**Pressure as a handle on the density of HgTe (zinc blende)**

Task: find the pressure at which the density of HgTe (zinc blende) reaches 8.9 g/cm³, within 0.1 g/cm³. Each trial is an r2SCAN calculation in VASP. For this exercise, the available settings are limited to 0, 2, 4, 6 and 8 GPa.

The search begins at 2 GPa, which gives 8.0 g/cm³. So far the result is too low, and it is known that pressure raises the density. The search therefore continues with 6 GPa and obtains 8.6 g/cm³. The last two runs, joined by a straight line, point to about 8.0 GPa. At 8 GPa, the nearest setting available, the result is 8.8 g/cm³. The target of 8.9 g/cm³ is now met within the tolerance, and the search is complete.